## Finding the biaxial strain in the (0001) plane that gives NaS (P-62m) a chosen band gap

Using GLLB-SC in GPAW, we look for the biaxial strain in the (0001) plane that brings the band gap of NaS (P-62m) to 2.264 eV, within 0.004 eV. For the structure relaxation, PBE was used, which is not the method behind the values shown here. You may choose only among 0, +0.8, +1.6 and +2.4 %, since no other settings can be run.

The first run, at 0 %, gives 2.173 eV. The first run was made at an extreme setting, and the result was below the target. This leaves settings on one side only. We therefore try +1.6 % next and obtain 2.234 eV.

The last two runs define a straight line, which crosses the target at about +2.39 %. At +2.4 %, the nearest available setting, the result is 2.262 eV. This meets the tolerance, and the search finishes.